# Si7GeSn2 (R3m): steering its mean nearest-neighbour distance with the biaxial strain in the (0001) plane

We look for the biaxial strain in the (0001) plane that gives Si7GeSn2 (R3m) a mean nearest-neighbour distance of 2.4070 Å, within 0.0020 Å, using PET-OMAD-S calculations in UPET. The available runs cover -3, -1.5, 0, +1.5 and +3 % and nothing in between.

At 0 %, the first calculation yields 2.3972 Å. So far the result is too low, and stretching a crystal usually moves its atoms apart. That points the search toward +1.5 %, where the value becomes 2.4067 Å. This lies close enough to the target to end the search.